## Finding the biaxial strain in the (001) plane that gives Mn4Te3Se (P4mm) a chosen minimum direct gap

Our question concerns Mn4Te3Se (P4mm): which biaxial strain in the (001) plane yields a minimum direct gap of 0.549 eV within 0.008 eV? We proceed by running rev-vdW-DF2 calculations in VASP. Calculations are available only at -1, -0.5, 0, +0.5 and +1 %, so the answer has to be one of these settings.

A first calculation at 0 % yields 0.565 eV.

This is too high, and a single run does not tell us which way to move, so a second run is made at -1 %. It gives 0.478 eV.

The target is bracketed by -1 % and 0 %, so we run at -0.5 % next and find 0.524 eV.

The results for the adjacent settings -0.5 % and 0 % straddle 0.549 eV, and neither is close enough. Of the two, 0 % is nearer, giving 0.565 eV. Drawing a straight line between the two results, one would expect to reach the target at about -0.20 %.

All of the calculations mentioned so far appear below, listed in the order in which they were run.

```
strain (%)	minimum direct gap (eV)
0	0.565
-1	0.478
-0.5	0.524
```